To find the strain along [100] under uniaxial stress at which the volume per atom of CuSbS2 (Pnma) is 19.86 Å³, within 0.03 Å³, I ran a series of calculations with PBEsol in GPAW 26.7.0. Runs are possible only at -1.5, 0, +1.5 and +3 %, so that is the set of settings to choose from.

At 0 %, the first calculation came out at 20.04 Å³.

The value so far was too high, and since stretching a crystal usually gives it more volume, the next setting had to lie on the side that corrects this. I chose -1.5 %, which gave 19.87 Å³.

Since this lies within the tolerance, the search was complete after two runs.